**The biaxial strain in the (0001) plane required for a target volume per atom of Co4Si3Ge (R3)**

At which biaxial strain in the (0001) plane does the volume per atom of Co4Si3Ge (R3) reach 11.40 Å³, within 0.01 Å³? PBE calculations in GPAW 26.7.0 answer this. Calculations are available only at the following settings: -1, -0.5, 0, +0.5 and +1 %.

Starting at 0 %, the value comes out as 11.32 Å³. Because stretching a crystal usually gives it more volume and the value so far is too low, +1 % is the setting to try next. It gives 11.47 Å³. A straight line through the last two runs reaches the target at about +0.53 %. The nearest available setting, +0.5 %, gives 11.39 Å³. The value falls inside the tolerance around the target, 11.40 Å³, and the search ends.